**Finding the biaxial strain in the (0001) plane that gives NaCoO2 (R-3m) a target basal-plane lattice thermal conductivity at 300 K**

At which biaxial strain in the (0001) plane does the basal-plane lattice thermal conductivity at 300 K of NaCoO2 (R-3m) come to 49.43 W/(m K), within 0.90 W/(m K)? To answer this, PET-MAD-S 1.6+D3(BJ) calculations are run in UPET at several settings. Runs are available only at the following settings: -2, -1, 0, +1 and +2 %.

The first run, at 0 %, gives 58.50 W/(m K). This is above the target, and a single run does not show which way to move, so a second run is made at +1 %. It gives 53.74 W/(m K). The last two results define a straight line that reaches the target at about +1.9 %. Since the closest setting available is +2 %, the next run uses it and gives 49.09 W/(m K). This value matches 49.43 W/(m K) within the tolerance, which ends the search.